I want to find the biaxial strain in the (001) plane at which MnFeCoNi (Pmm2) has an in-plane stress of -6.722 GPa, within 0.600 GPa. For this, I run PET-OMat-S calculations in UPET 0.3.1. The set of settings I can compute is fixed to -1.6, -0.8, +0.8 and +1.6 %, and no other setting can be checked.

At -0.8 %, the first calculation yields -2.982 GPa. The result so far is too high. Since more stretching needs more tensile stress, I move to -1.6 %, which gives -6.350 GPa. That meets the target of -6.722 GPa within the tolerance, and the search ends after two runs.